The question here is at which pressure the mean nearest-neighbour distance of GaN (wurtzite) reaches 1.89 Å, within 0.01 Å. We answer it with LDA calculations in CP2K 2026.2. Keep in mind that runs are possible only at 0, 4, 8 and 16 GPa, and at no other setting.

A first run at 0 GPa gives 1.94 Å. The result is too high. It helps to recall that pressure usually brings the atoms closer together. Following that, we try 4 GPa, which gives 1.92 Å.

A straight line through the two most recent points crosses the target at about 10.0 GPa. Running at the nearest setting, 8 GPa, gives 1.91 Å. The linear estimate from the last two runs is about 16.0 GPa. We take 16 GPa, the nearest setting we have, which gives 1.89 Å. That is within the tolerance of the target, so the search ends here.